The candidates are 8 crystals that contain tungsten, and the target is a maximum atomic spin moment of 0.364 μB, within 0.020 μB. Calculations with LDA in SIESTA treat them one at a time. The crystal structures had been relaxed beforehand with PBE+D3(BJ). The following table collects the density of states near the Fermi level of each candidate from earlier calculations.

| candidate | structure | DOS within 0.2 eV of the Fermi level (states/eV per atom) |
|---|---|---|
| CrWAs2Cl2 | P-6m2 | 0.76 |
| VWS4 | P-6m2 | 0.50 |
| VWTe2Se2 | P3m1 | 0.33 |
| ReWTeS3 | P3m1 | 0.47 |
| NaTiWO4 | P3m1 | 0.46 |
| ReWSe3S | P3m1 | 0.62 |
| VWTe2S2 | P-6m2 | 0.67 |
| VWTeS3 | P3m1 | 0.49 |

The choice is guided by earlier results for crystals that contain tungsten: in these, a higher density of states near the Fermi level mostly comes with a smaller maximum atomic spin moment.

The first candidate is VWTe2S2, with a maximum atomic spin moment of 0.413 μB.

The value is too high, which points to a higher density of states near the Fermi level. The next candidate, CrWAs2Cl2 at 0.76 states/eV per atom, gives 0.366 μB.

With this result the crystal sought is found, and no further candidates are examined.